We search 13 crystals of four elements for one with a minimum direct gap of 3.001 eV, give or take 0.100 eV, running PW91 in GPAW 26.7.0 for one candidate at a time. We take structures that were relaxed beforehand with PBEsol, not with the method of these calculations.

For guidance we list the known mean atomic mass of each candidate:

```
candidate   structure  mean atomic mass (u)
LaYSc2O6       P4/mmm                 41.37
Zn2Pb2Te3S         Pm                120.00
MgZnGa4O8       F-43m                 35.47
GaInAsP            Cm                 72.61
AlGaInN3       Cmc2_1                 42.26
Ga2InBN4         P3m1                 40.14
Sr2HfTiO6        Amm2                 49.76
Al4SbAsP2        Pmm2                 45.82
CdCu2SiSe4        I-4                 72.93
HfSi2GeO8       I-4m2                 36.27
LaYAl2O6       P4/mmm                 37.78
KHf2BiO6         Amm2                 70.11
ScGaCu2O4        P312                 38.22
```

Within crystals of four elements, earlier results show that a higher mean atomic mass mostly means a smaller minimum direct gap. The search relies on this rule for these crystals only. We begin the search at LaYSc2O6, which yields 2.608 eV. We need a higher value and turn to MgZnGa4O8, with a lower mean atomic mass of 35.47 u. It returns 3.034 eV. This crystal fits 3.001 eV, so the search closes after two runs.